**Searching crystals that contain phosphorus for a wanted formation energy**

The task is to find, among 12 crystals that contain phosphorus, a crystal with a formation energy of −0.535 eV/atom within 0.030 eV/atom. We calculate one candidate after another with SevenNet-l3i5, using SevenNet. The following table shows the volume per atom of the candidates, which earlier calculations provide.

```
candidate,structure,volume per atom (Å³)
CsLaP2O7,P4/mmm,12.54
AlGa4AsP4,R3m,21.31
Zn2AlInP2S2,R3m,22.08
Ga2InAsP2,Cm,23.55
Ga6InSb5P2,R3m,27.51
Bi4PClO4,C2/m,19.48
Al2GaIn2P5,R3m,22.90
ZrZnP,P-62m,16.52
Zn3Si2GeP6,P31m,20.03
Al3As2P,I-4m2,22.47
Al2AsP,F-43m,22.02
Au2PbSbP,Amm2,26.49
```

The choice follows a trend from earlier results. In crystals that contain phosphorus, the formation energy is mostly higher when the volume per atom is larger. The first candidate is Au2PbSbP, and its formation energy is 0.008 eV/atom. Since the last value is too high, the next candidate is Al3As2P, with a smaller volume per atom of 22.47 Å³. We obtain −0.552 eV/atom. This matches −0.535 eV/atom within the tolerance, so the search ends here after two runs.